Exercise: setting the volume per atom of ZnCdSn2O6 (R3) by changing the biaxial strain in the (0001) plane

At which biaxial strain in the (0001) plane does the volume per atom of ZnCdSn2O6 (R3) reach 12.61 Å³, within 0.01 Å³? We answer this with SevenNet-0 calculations in SevenNet. The available runs cover -1, -0.5, 0, +0.5 and +1 %, and no other settings.

The first run, at 0 %, gives 12.72 Å³. So far the value is too high. Since stretching a crystal usually gives it more volume, the next run uses -1 %, which gives 12.61 Å³. That meets the target of 12.61 Å³ within the tolerance, and the search ends.